Among crystals that contain calcium, a crystal with the wanted formation energy

This search covers 15 crystals that contain calcium and looks for a formation energy of -0.4173 eV/atom within 0.1000 eV/atom, using PBEsol as implemented in GPAW for one candidate after another.

For every candidate we already know the mean atomic mass. It is listed below.

| candidate | structure | mean atomic mass (u) |
|---|---|---|
| Ca2CoCl2O2 | I4/mmm | 35 |
| CaZnAsI | Pmm2 | 77 |
| Ca2SbBr | P-6m2 | 70 |
| Ca2Cd6SiGe | P4mm | 86 |
| Ca2ScTaO6 | P4/mmm | 40 |
| CaZn3O4 | P3m1 | 38 |
| Ca2HfSnO6 | Amm2 | 47 |
| Ca2HfPbO6 | I4/m | 56 |
| Ca6Ti2CoNiO12 | R32 | 29 |
| CaZn3O4 | Cm | 38 |
| Ca2ZrSnO6 | Amm2 | 39 |
| CaBe2Ge2 | P4/nmm | 41 |
| CaPb2BiAs | P3m1 | 148 |
| CaY2CrO6 | R-3 | 37 |
| CaCoNiSb2 | I-4m2 | 80 |

For crystals that contain calcium, earlier results show a formation energy that is mostly higher where the mean atomic mass is higher. We let this guide which candidate to try.

We begin with Ca2CoCl2O2 and obtain -2.1035 eV/atom.

Below target, so we go to CaCoNiSb2, whose mean atomic mass is higher at 80 u. Result: -0.4081 eV/atom.

That meets the target of -0.4173 eV/atom within the tolerance, and the search stops here.